Calculations with PBEsol in GPAW 26.7.0 are used to find at which biaxial strain in its plane the maximum zone-centre phonon frequency without LO shift of GaInSe2 (single layer) equals 270.0 cm⁻¹, within 0.5 cm⁻¹. Calculations are available only at 0, +0.75, +1.5 and +2.25 %.

The calculation at 0 %, the first in the series, gives 273.1 cm⁻¹. The search began at the end of the range of settings, where the result came out too high. This leaves settings on one side only. With +0.75 % the calculation gives 269.8 cm⁻¹.

This meets the target of 270.0 cm⁻¹ within the tolerance, which ends the search. An interpolation between runs places exactly 270.0 cm⁻¹ at about +0.705 %.